Target: longitudinal speed of sound of 4.458 km/s, within 0.080 km/s, among 9 crystals that contain calcium. Method LDA, program CP2K, one candidate per run. For every candidate the mean atomic mass is known beforehand. It is given below.

| candidate | mean atomic mass (u) |
|---|---|
| Ca2Si (antifluorite) | 36 |
| CaSe (rock salt) | 60 |
| Ca2Sn (antifluorite) | 66 |
| Ca6Ge2SO (C2/m) | 43 |
| Ca3ZnO4 (Pm-3m) | 31 |
| CaSn3 (Cu3Au type) | 99 |
| Ca6SnBiN2 (Fm-3m) | 60 |
| Ca2InSb (Amm2) | 79 |
| Ca2Ge (antifluorite) | 51 |

Among crystals that contain calcium, earlier results indicate that a higher mean atomic mass mostly goes with a lower longitudinal speed of sound. The choice of candidates was guided by this. The search begins with Ca6SnBiN2, which gives 5.246 km/s. This is too high, so a crystal with a higher mean atomic mass is taken next: Ca2InSb, with 79 u. It gives 4.063 km/s. A straight line through the last two results puts the target at a mean atomic mass of about 73 u. Of those left, Ca2Sn comes nearest (66 u) and gives 4.476 km/s. This matches the target within the tolerance, and the search ends with this crystal.